The question here is the biaxial strain in the (001) plane at which TaCoW2 (F-43m) attains a mean nearest-neighbour distance of 2.723 Å, within 0.001 Å, and it is answered by calculations with SevenNet-0 in SevenNet. Runs could be performed at 0, +1, +2 and +3 % and at no other settings.

At 0 %, the first run yields 2.709 Å. The value so far was too low. Since stretching a crystal usually moves its atoms apart, the next run moved to +2 %, which gave 2.717 Å.

By a linear estimate from the last two runs, the target lies at about +3.5 %. At +3 %, the nearest setting available, the value is 2.722 Å. The result falls within the tolerance, which concluded the search.